At which thickness of a film with (11-20) faces does NbP (WC type) reach a mean nearest-neighbour distance of 2.492 Å, to within 0.001 Å? This is settled by PBE calculations run in Quantum ESPRESSO 7.5. We can run at 6.7, 8.3, 10 and 11.6 Å, with nothing in between.

At 10 Å, the first calculation returns 2.503 Å.

Above target so far. To find out which way to go, the next run is at 8.3 Å and gives 2.493 Å. Close enough to 2.492 Å. Done after two runs.